This search determines the pressure that brings the volume per atom of Li (bcc) to 17.8 Å³, within 0.2 Å³. Calculations use PET-OMAD-S and are performed in UPET 0.3.1. Runs are available only at the following settings: 0, 1, 2 and 4 GPa.

First run: setting 0 GPa, result 20.2 Å³.

Because pressure lowers the volume per atom, and the value obtained so far is too high, the search moves to 2 GPa. This run gives 17.9 Å³. This value lies within the tolerance around the target of 17.8 Å³, so the search stops here.